### Finding the strain along [110] under uniaxial stress that gives InSb (zinc blende) the density I want

Which strain along [110] under uniaxial stress brings the density of InSb (zinc blende) to 5.57 g/cm³, within 0.01 g/cm³, can be answered with SCAN calculations in VASP, and that is what was done here. Runs are only possible at 0, +1.2, +2.4 and +3.6 %, so the answer has to come from one of those settings.

A first calculation at 0 % comes out at 5.67 g/cm³. The value so far is too high, and since stretching a crystal usually lowers its density, the next setting to try is +2.4 %, which gives 5.60 g/cm³. From a straight line through the last two runs, the target should be met at around +3.4 %. The closest setting is +3.6 %, and it gives 5.57 g/cm³. This is close enough to the target of 5.57 g/cm³, and the search ends after three runs.